Finding the strain along [1-100] under uniaxial stress that gives HfTaC2 (R-3m) a chosen Fermi velocity

Which strain along [1-100] under uniaxial stress gives HfTaC2 (R-3m) a Fermi velocity of 7.297 ×10⁵ m/s, within 0.005 ×10⁵ m/s? We find out by calculation with PBE in VASP. Runs are available only at 0, +0.8, +1.6 and +2.4 %.

First run: at 0 %, the result is 7.394 ×10⁵ m/s.

The search starts at the edge of the range of settings. That first value is already too high. So every remaining candidate lies on one side. Next comes +1.6 %. The result is 7.333 ×10⁵ m/s.

A straight line through the last two runs reaches the target at about +2.54 %. The nearest available setting is +2.4 %. It gives 7.298 ×10⁵ m/s.

This falls within the tolerance. No further runs are needed.